Calculations with rSCAN in VASP are used to find the pressure at which PdTe2 (CdI2 type) has a lattice parameter a of 4.028 Å, to within 0.004 Å. Calculations are available for 0, 1.5, 3 and 6 GPa only.

Starting at 0 GPa, a value of 4.069 Å is obtained. So far the value is too high. 1.5 GPa is tried next, since pressure usually shortens the lattice parameters. It gives 4.048 Å. From the last two runs, a straight line suggests about 2.9 GPa. The closest setting available is 3 GPa, which yields 4.029 Å. This is within the tolerance, and the search is ended.